At which biaxial strain in the (0001) plane does the band gap of CdCl2 (R-3m) reach 4.17 eV, within 0.01 eV? Calculations with r2SCAN+D3(BJ) in VASP 6.6.1 answer this. Calculations can be run only at the settings -1.5, -0.75, 0, +0.75 and +1.5 %, so the answer has to be taken from among these values.

The search starts at -1.5 %, with a result of 4.23 eV.

The first run used a setting at one end of the available range, and its result was too high. Only settings on one side of it remain, so the next run uses 0 %, which gives 4.11 eV.

The last two results, joined by a straight line, reach the target at about -0.75 %. A run at -0.75 %, the nearest setting, gives 4.17 eV.

Since this falls within the tolerance, the search is complete after three runs.